Matching a set ionisation energy within films that contain aluminium

We look among 12 films that contain aluminium for one whose ionisation energy is 6.458 eV, to within 0.040 eV. Each candidate is calculated separately with PBEsol in GPAW.

The table lists the band gap of every candidate, taken from earlier calculations.

```
candidate          crystal structure    film  band gap (eV)
Al2GaInSb4(010)                   Cm   4.4 Å          1.190
AlP(10-10)                  wurtzite  16.7 Å          1.718
AlGa2As3(100)                   Imm2  10.1 Å          0.695
Al2Ga3Sb5(100)                  Imm2   4.3 Å          1.154
ScAlIn2As4(11-20)               P3m1   8.4 Å          1.214
Al3In2As5(100)                  Imm2   6.2 Å          0.352
Al3In2AsP4(100)                 Imm2   8.0 Å          1.314
Al2TeC(11-20)                    R3m   3.6 Å          1.456
AlH3(11-20)                     R-3c  11.0 Å          1.946
Al3Sb2P(100)                  Cmc2_1  12.5 Å          1.169
AlGa2InS6(010)                    Cm   5.5 Å          1.612
AlGaInAs3(010)                  Imm2   8.2 Å          0.936
```

For films that contain aluminium, earlier results point one way: a larger band gap mostly comes with a higher ionisation energy. The choice of candidate follows this.

1. Starting with Al2TeC(11-20), we get an ionisation energy of 5.063 eV.
2. The value falls short. A larger band gap should help, so AlH3(11-20), at 1.946 eV. It gives 6.480 eV.

That settles it. This crystal is the one looked for.